### The mean nearest-neighbour distance of Si4Ge3Sn2C3 (P3m1) as a function of biaxial strain in the (0001) plane

We determine the biaxial strain in the (0001) plane at which the mean nearest-neighbour distance of Si4Ge3Sn2C3 (P3m1) reaches 2.172 Å, within 0.001 Å, using rev-vdW-DF2 calculations in Quantum ESPRESSO. Calculations are available only at 0, +1.2, +2.4 and +3.6 %.

Starting at 0 %, we obtain 2.166 Å.

The value so far is too low. Since stretching a crystal usually moves its atoms apart, the next run used +1.2 %, which gave 2.172 Å. This result lies within the tolerance, which ends the search after two runs.